## Matching a set density among crystals that contain zinc

The task is to find, among 8 crystals that contain zinc, one whose density is 4.4 g/cm³ within 0.1 g/cm³. Calculations use PET-MAD-S 1.6 in UPET, one crystal at a time. Already available for all candidates is the mean atomic mass:

\begin{tabular}{lrr}
\hline
candidate & structure & mean atomic mass (u) \\
\hline
LiZn & R-3m & 36.16 \\
Li2ZnSiS4 & I-4 & 29.45 \\
ZnCd3Te2Se2 & Fmm2 & 101.97 \\
Zn3Se2S & Imm2 & 64.36 \\
ZnCdCuTe3 & Imm2 & 104.02 \\
MgZn3Si2Sn2N8 & C2 & 39.13 \\
K4ZnAs2 & R-3m & 53.09 \\
ZnGaAuSe3 & Cm & 94.83 \\
\hline
\end{tabular}

Among crystals that contain zinc, a higher mean atomic mass has mostly gone with a higher density in earlier results, and the choice follows this.

First: ZnGaAuSe3, with a density of 6.6 g/cm³.

Too high. Next comes K4ZnAs2, with a lower mean atomic mass of 53.09 u, giving 2.4 g/cm³.

A straight line through the last two results puts the target at a mean atomic mass of about 72.97 u. Of those left, Zn3Se2S comes nearest (64.36 u) and gives 4.9 g/cm³.

No match found. The expected mean atomic mass runs from 53.09 u to 64.36 u, based on the results so far and the search rule. No untried candidate lies in this interval. The nearest result was that of Zn3Se2S, at 4.9 g/cm³.